## Which of the films that contain palladium has the wanted surface energy

Let's find which of 11 films that contain palladium reaches a surface energy of 2.11 J/m², within 0.03 J/m². The surface energy of each candidate comes from EAM in LAMMPS, one at a time. From earlier calculations, we already know the mean nearest-neighbour distance of each candidate:

```
candidate        crystal structure    film  mean nearest-neighbour distance (Å)
TiAgPd2(100)                  Pmmn   9.2 Å                                 2.77
AuPd2(001)                    Cmcm   7.9 Å                                 2.73
PdPt4(100)                    C2/m  12.0 Å                                 2.67
Ni4PdPt2(11-20)                R3m   5.3 Å                                 2.50
Ag2Pd(100)                    C2/m   4.2 Å                                 2.72
AuPd(001)                     P2/m  11.5 Å                                 2.76
Co4Pd(010)                    Immm   3.5 Å                                 2.50
Co2NiPd(110)                  Pmmm   6.2 Å                                 2.51
CoNiPd(110)                   I4mm   7.3 Å                                 2.50
Fe3NiPdPt(010)                Amm2   5.5 Å                                 2.53
Au2Pd(001)                    Cmcm   4.1 Å                                 2.72
```

We can lean on what is known for films that contain palladium. There, those with a larger mean nearest-neighbour distance have mostly shown a lower surface energy, and this guides the choice. For the first run we take TiAgPd2(100) and get 1.32 J/m². Too low. We go to a smaller mean nearest-neighbour distance and take Fe3NiPdPt(010), whose mean nearest-neighbour distance is 2.53 Å. That gives 2.03 J/m². We're under the target, so the next candidate should have a smaller mean nearest-neighbour distance. Co2NiPd(110) has 2.51 Å, and it comes out at 1.71 J/m². The rule of thumb doesn't hold for Co2NiPd(110): the result got further from the target, so other things matter besides the mean nearest-neighbour distance. Since that's too low, we look for a smaller mean nearest-neighbour distance. For Ni4PdPt2(11-20) the mean nearest-neighbour distance is 2.50 Å, and the result is 2.09 J/m². Since the result is within the tolerance of the target value, this is the crystal we wanted.